Target: a minimum optical phonon frequency of 195.80 cm⁻¹, within 2.00 cm⁻¹. Candidates: 10 crystals that contain germanium. Each is calculated in turn with MACE-MPA-0+D3(BJ) in MACE 0.3.16.

Earlier calculations give the bulk modulus of each candidate:

| candidate | structure | bulk modulus (GPa) |
|---|---|---|
| MgGeN2 | R-3m | 195 |
| Ti2Pt2SiGe | R3m | 185 |
| Zr3GeO8 | C2/m | 188 |
| La2GeBr2 | R-3m | 20 |
| Sc2SiGeO7 | Cm | 148 |
| GeSn2Se6 | P-31m | 26 |
| Zn4SiGeO8 | I-4 | 125 |
| Y2SiGeO7 | Cm | 128 |
| Sr3HfGeO7 | I4mm | 141 |
| HfGeO4 | P2_12_12 | 189 |

Trend for crystals that contain germanium: higher bulk modulus, mostly higher minimum optical phonon frequency. Used to guide the search.

The search starts with La2GeBr2. The result is 57.64 cm⁻¹.

The result is below the target. HfGeO4 has a higher bulk modulus (189 GPa) and is tried next. It gives 99.03 cm⁻¹.

That is too low. So the next candidate has a higher bulk modulus: MgGeN2, with 195 GPa. It gives 195.02 cm⁻¹.

This is the crystal searched for. The search ends.